Choosing the biaxial strain in the (001) plane that gives CdSiP2 (I-42d) a target minimum direct gap

In this exercise we ask at which biaxial strain in the (001) plane the minimum direct gap of CdSiP2 (I-42d) reaches 1.190 eV, within 0.010 eV. We answer it with LDA calculations in CP2K. All crystal structures were first relaxed with HSE06, and the calculations were then done on those structures. For this exercise, a calculation can be done at -1.5, -0.75, 0, +0.75 and +1.5 %, but not in between or beyond these values.

Run one is at +1.5 % and yields 1.153 eV.

We began at one end of the range and got a value below the target. The search can only continue in one direction now. Trying 0 % gives 1.281 eV.

Drawing a straight line through the last two points, we expect the target near +1.07 %. We run the closest setting, +0.75 %, and get 1.215 eV.

Here the search runs out of settings. Between the neighbours +0.75 % and +1.5 % the result passes through 1.190 eV, but neither lands within the tolerance. We report +0.75 % as the closest, with 1.215 eV, and note that a straight line between the two results meets the target at about +1.05 %.